To find the thickness of a film with (110) faces at which ZnS (zinc blende) has a band gap of 2.812 eV (within 0.030 eV), I ran a series of PBE calculations with the unnamed code. Keep in mind that the available settings are limited to 3.9, 7.7, 11.6 and 15.4 Å.

A first calculation at 11.6 Å comes out at 2.297 eV. That is too low, and since a single run does not show which way to go, a second run was made at 7.7 Å, giving 2.421 eV. Continuing in the same direction to 3.9 Å, since the previous step did not go far enough, gives 2.814 eV. That meets the target within the tolerance, so we can stop here.